Crystals of three elements: screening by density

Among 14 crystals of three elements, one with a density of 6.55 g/cm³ within 0.30 g/cm³ is sought. WC calculations in SIESTA 5.4.2 treat one candidate at a time.

Known values of mean atomic mass for all candidates:

| candidate | structure | mean atomic mass (u) |
|---|---|---|
| NiCu3As2 | P-4m2 | 66.53 |
| Mg2CuAg3 | R-3m | 72.63 |
| Mg3Sb2P4 | P-43m | 48.93 |
| HfVF6 | Fm-3m | 42.93 |
| CuAuSn2 | P-3m1 | 124.48 |
| Ca3SiS | P3m1 | 36.08 |
| ZrHfO4 | Pban | 55.62 |
| NaAgO | I4/mmm | 48.95 |
| Ti3AlC2 | P6_3/mmc | 32.43 |
| K3BrCl2 | Immm | 44.68 |
| BaHg2As2 | I4/mmm | 137.67 |
| GaInO3 | P6_3/mmc | 46.51 |
| TaSbS5 | I4mm | 66.14 |
| NaHg2Bi | Heusler | 158.29 |

Among crystals of three elements, a higher mean atomic mass has mostly gone with a higher density in earlier results. The choice of the next candidate relies on this, within crystals of three elements only. A first calculation for Ca3SiS yields 2.20 g/cm³. This is too low, so a crystal with a higher mean atomic mass is next: Mg2CuAg3, with 72.63 u. It gives 6.82 g/cm³. With this result the crystal meets the target of 6.55 g/cm³, after two runs in all.